We search for the pressure that gives MgZnSi2N4 (Pc) a density of 4.4 g/cm³ within 0.1 g/cm³. The density is calculated with r2SCAN+rVV10 in the unnamed code. Only the settings 0, 5, 10 and 20 GPa are available for calculation.

At 0 GPa, the first run yields 4.0 g/cm³.
The last result was too low. The relevant physical fact is that pressure raises the density. Accordingly, 5 GPa was chosen next. This run gave 4.1 g/cm³.
A linear estimate from the last two runs places the target near 20.0 GPa. The run at 20 GPa, the nearest available setting, gives 4.4 g/cm³.
This is within the tolerance. The search is complete.